### Which of the crystals of space group C2 that contain oxygen has the wanted band gap

The task is to find, among 9 crystals of space group C2 that contain oxygen, one whose band gap is 2.1 eV within 0.1 eV. The band gap comes from LDA calculations in VASP, run for one candidate at a time. All geometries come from an earlier relaxation with PBE. The following list gives the mean atomic mass of each candidate, known in advance.

```
candidate	mean atomic mass (u)
Sc4SeS2O3	37.09
Sc4Se2SO3	41.78
Ge3Se2O4	48.87
Sn3Se2O4	64.23
ScAlSi2O7	21.83
ScInSi2O7	29.81
Si3Se2O4	34.02
Si2GeSnO8	31.29
Sb2AsPO10	36.39
```

In earlier results for crystals of space group C2 that contain oxygen, the mean atomic mass and the band gap mostly move in opposite directions. A higher mean atomic mass therefore points to a smaller band gap, and that guides the choice.

Starting with Sn3Se2O4, the calculated band gap is 0.6 eV. To bring the value up, the next candidate has a lower mean atomic mass: Sc4Se2SO3 (41.78 u). The result is 0.7 eV. Too low. The next candidate is ScInSi2O7, whose mean atomic mass is lower at 29.81 u, and it gives 3.3 eV. Drawing a straight line through the last two results gives a mean atomic mass of roughly 35.33 u. The closest remaining match is Sb2AsPO10 at 36.39 u, with a result of 2.1 eV. After four runs, the target is met by Sb2AsPO10 with 2.1 eV.